At which share of Sn replaced by Ge does the lattice parameter a of Sn3N4 (P6_3/m) reach 8.13 Å, within 0.04 Å? Calculations with PBEsol in VASP answer this. Calculations can be done at 0, 16.7, 66.7, 83.3 and 100 % and at no other setting.

The search begins at 0 %, with a result of 8.83 Å.

A value that is too high at the outermost setting leaves a single direction open. The search therefore continues with 16.7 % and obtains 8.64 Å.

A linear estimate from the last two runs puts the target at about 62 %. The nearest available setting, 66.7 %, gives 8.30 Å.

The last step went the right way but not far enough, so the next run is at 100 %, further on. It gives 8.05 Å.

A straight line through the last two runs reaches the target at about 89 %. The nearest setting available is 83.3 %, which gives 8.15 Å.

This agrees with 8.13 Å to within the tolerance, and the search is complete.